**NbRuW2O8 (Cmmm): finding the pressure that gives the wanted lattice parameter a**

At which pressure does the lattice parameter a of NbRuW2O8 (Cmmm) come to 6.815 Å, within 0.004 Å? We run PBEsol calculations in VASP 6.6.1 to find out. At present the workflow accepts just the settings 0, 3, 6, 9 and 12 GPa.

The first run, at 0 GPa, gives 6.858 Å. The last run leaves the value too high. It is known that pressure usually shortens the lattice parameters. Accordingly, the next run takes 3 GPa, giving 6.838 Å. Drawing a straight line through the last two results, we expect the target at about 6.5 GPa. The closest setting we can use is 6 GPa, which gives 6.818 Å. This falls within the tolerance, which completes the search in three runs.